### Crystals that contain tungsten: locating a target volume per atom

Calculations with r2SCAN+D3(BJ) in VASP, done one candidate at a time, are used to find which of 12 crystals that contain tungsten has a volume per atom of 18.33 Å³ within 0.10 Å³.

The mean atomic mass of each candidate is already known:

| candidate | structure | mean atomic mass (u) |
|---|---|---|
| WMoSeS3 | Cm | 75.82 |
| WMoTeS3 | Cm | 83.93 |
| WTeS | P6_3mc | 114.50 |
| HfWSeS3 | P3m1 | 89.58 |
| TaWMo2S8 | Cm | 67.76 |
| W2Mo2Se3S5 | Cm | 79.73 |
| W4Te3Se5 | P3m1 | 126.08 |
| WMo2Se3S3 | Cm | 78.76 |
| ReWS4 | P2_1/m | 83.05 |
| TaNbW2Se8 | P-6m2 | 106.11 |
| TaW2MoS8 | P3m1 | 75.09 |
| W2MoSe2S4 | Cm | 83.31 |

Among crystals that contain tungsten, a higher mean atomic mass has mostly gone with a larger volume per atom in earlier results, and the search uses this to choose.

A first calculation, for W4Te3Se5, yields 22.28 Å³. Too high a value calls for a lower mean atomic mass. The candidate WMoSeS3, with 75.82 u, is calculated next and gives 18.57 Å³. From a linear estimate the target lies near a mean atomic mass of 72.57 u. Among the candidates left, TaW2MoS8 at 75.09 u is closest. It returns 18.28 Å³. That value meets the target of 18.33 Å³, so this crystal is the one looked for.